### Finding the strain along [1-100] under uniaxial stress at which SiC (R3m) reaches a set volume per atom

Problem: at which strain along [1-100] under uniaxial stress does the volume per atom of SiC (R3m) reach 10.30 Å³, within 0.01 Å³? Calculations with PET-OMAD-S in UPET answer this. Results can be obtained for -1.5, -0.75, 0, +0.75 and +1.5 %, and for no other settings.

A first calculation at 0 % yields 10.35 Å³.
Here the value is too high. It is known that stretching a crystal usually gives it more volume, so −1.5 % is chosen next. The run gives 10.25 Å³.
A straight line through the last two runs reaches the target at about −0.75 %. The nearest available setting is −0.75 %, which gives 10.30 Å³.
That result is close enough to the target of 10.30 Å³, and the search stops after three runs.